## Worked exercise: finding the pressure that gives VAl3 (I4/mmm) a chosen volume per atom

Our target is a volume per atom of 13.821 Å³ for VAl3 (I4/mmm), with a tolerance of 0.050 Å³. The quantity to vary is the pressure. Calculations are done with r2SCAN in the unnamed plane-wave code. The allowed settings are 0, 3, 6 and 12 GPa, and no others.

The first run is at 0 GPa. It gives 14.439 Å³. The value so far is too high. We know that pressure lowers the volume per atom. This tells us which side to search. The next setting is 3 GPa, and it gives 14.129 Å³. We draw a straight line through the last two results. It meets the target near 6.0 GPa. We run at 6 GPa, the closest setting, and get 13.848 Å³. This is within the tolerance. The search ends here.